## Search over pressure for a specified lattice parameter a of V2GeSn (Pmmm)

The aim is to establish, by PBEsol calculations in Quantum ESPRESSO 7.5, the pressure at which the lattice parameter a of V2GeSn (Pmmm) equals 3.4109 Å to within 0.0020 Å. Calculations can only be run at the following settings: 0, 4, 8 and 12 GPa.

Starting at 0 GPa, the value obtained is 3.4208 Å.
With the current result too high, the search moves to 8 GPa, because pressure usually shortens the lattice parameters. The new value is 3.3947 Å.
Drawing a straight line through the two most recent results puts the target near 3.0 GPa. At 4 GPa, the closest available setting, the result is 3.4104 Å.
That is within tolerance. The required setting is 4 GPa, giving 3.4104 Å against a target of 3.4109 Å, found in three runs.

The table below lists each run in turn, from first to last.

```json
[
  {"pressure (GPa)": 0, "a (Å)": 3.4208},
  {"pressure (GPa)": 8, "a (Å)": 3.3947},
  {"pressure (GPa)": 4, "a (Å)": 3.4104}
]
```